The aim is to find, among 13 crystals of two elements, one with a density of 5.9 g/cm³, give or take 0.3 g/cm³. Candidates are calculated one by one with revPBE in SIESTA.

Each candidate's mean atomic mass is already available. Here they are.

| candidate | structure | mean atomic mass (u) |
|---|---|---|
| ZrCu | R-3m | 77 |
| TiZn | CsCl type | 57 |
| CoCu2 | P-3m1 | 62 |
| GaSb | zinc blende | 96 |
| TiO2 | Fd-3m | 27 |
| FeNi | R-3m | 57 |
| LiAl3 | P6_3/mmc | 22 |
| Pd2Ge | P6_3/mmc | 95 |
| BeTe | wurtzite | 68 |
| Ga2O3 | R-3c | 37 |
| WO3 | Cmcm | 58 |
| SiO2 | P3_221 | 20 |
| K3P | P6_3/mmc | 37 |

Earlier results for crystals of two elements show that those with a higher mean atomic mass mostly have a higher density, which helps guide the choice.

The search opens with LiAl3, and the result is 2.2 g/cm³.

The result is below the target. Moving to a higher mean atomic mass, we try TiZn (57 u), which gives 6.0 g/cm³.

That matches 5.9 g/cm³ closely enough, so this crystal is the one.